## The volume per atom of V3Si (Pm-3n) as a function of biaxial strain in the (001) plane

Using PBEsol in VASP, we looked for the biaxial strain in the (001) plane at which the volume per atom of V3Si (Pm-3n) comes to 12.682 Å³, allowing a deviation of 0.009 Å³. Calculations are available only at 0, +0.5, +1 and +1.5 %, so the answer is limited to these settings.

Starting at +0.5 %, we obtain 12.621 Å³.

Given that stretching a crystal usually gives it more volume, a value that is too low points toward +1.5 %, and the run there gave 12.760 Å³.

A straight line through the last two runs reaches the target at about +0.94 %. The nearest available setting is +1 %, which gives 12.688 Å³.

This lies within the tolerance around the target of 12.682 Å³, so the search ends after three runs.